Screening crystals that contain tellurium by formation energy

The question: which of 10 crystals that contain tellurium has a formation energy of -2.41 eV/atom, within 0.09 eV/atom? We calculate the formation energy with MACE-MPA-0+D3(BJ) in MACE, one candidate at a time.

Earlier calculations give us the mean nearest-neighbour distance of every candidate, listed below.

```
candidate     structure  mean nearest-neighbour distance (Å)
Cd5Hg3Te6SeS         P1                                2.717
Sb2Te3             R-3m                                3.037
ZnTe           wurtzite                                2.650
Sb2Te2Se            P-1                                2.934
WMo3TeS7           P3m1                                2.437
Mg3TeO6             R-3                                1.961
HfTeO4             Cmmm                                2.110
Zn2Cd2TeSe3        Fmm2                                2.540
Bi4Te3Se3            Pm                                2.902
MnCdTe2              Cm                                2.755
```

Earlier results for crystals that contain tellurium show that those with a larger mean nearest-neighbour distance mostly have a higher formation energy. We use this to guide the choice. First up is Bi4Te3Se3, with a formation energy of -0.30 eV/atom. The value is too high. Going to a smaller mean nearest-neighbour distance, the next candidate is HfTeO4 at 2.110 Å, giving -2.39 eV/atom. This is the crystal we were looking for, found after two runs.